We look for the pressure that brings the minimum direct gap of Ga2S3 (Cc) to 3.18 eV, to within 0.02 eV, with MN12-SX calculations run in VASP 6.6.1. Before the property calculations, each structure was relaxed with r2SCAN. Only 0, 2, 4 and 8 GPa are available as settings for the runs.

The run at 4 GPa comes first and returns 3.25 eV. The value exceeds the target. To find the direction, a second run is made at 8 GPa. It gives 3.43 eV.

A linear estimate based on the last two runs gives about 2.4 GPa. The closest setting available is 2 GPa, with 3.14 eV. Result: no suitable setting. The target 3.18 eV falls between the results of the adjacent settings 2 GPa and 4 GPa, both outside the tolerance. Best is 2 GPa, with 3.14 eV, and a linear estimate gives about 2.7 GPa.

The following table gives every run described above, listed in the order of execution.

```
pressure (GPa),minimum direct gap (eV)
4,3.25
8,3.43
2,3.14
```